# Finding the thickness of a hydrogen-capped film with (11-20) faces that gives Si (P6_3/mmc) a chosen band gap

Which thickness of a hydrogen-capped film with (11-20) faces gives Si (P6_3/mmc) a band gap of 0.859 eV, within 0.100 eV? We answer this with PBEsol calculations in Quantum ESPRESSO 7.5. Runs are available at 3.8, 7.7, 11.5 and 15.3 Å and at no other setting, so the answer must be one of these.

Our first setting is 11.5 Å. It gives 1.062 eV. That is too high, and one run does not show which way to go, so we try 15.3 Å. It gives 0.793 eV. The result matches 0.859 eV within the tolerance, which ends the search.